### Finding the strain along [110] under uniaxial stress that gives SiC (zinc blende) a chosen volume per atom

The target is a volume per atom of 10.30 Å³ for SiC (zinc blende), within 0.01 Å³, and the variable to adjust is the strain along [110] under uniaxial stress. Each run was a calculation with Vashishta in LAMMPS. Because the available runs cover just -2, -1, 0, +1 and +2 %, the question can only be answered to the resolution of these settings.

I started at 0 %, which gives 10.35 Å³. It is known that stretching a crystal usually gives it more volume. As the result up to this point was too high, this pointed towards −2 %, which gave 10.24 Å³. A linear estimate from the last two runs puts the target at roughly −0.9 %, so the next run was at −1 %, the closest setting available. It gives 10.30 Å³. Since this is within the tolerance, the search stopped at this point, having taken three runs.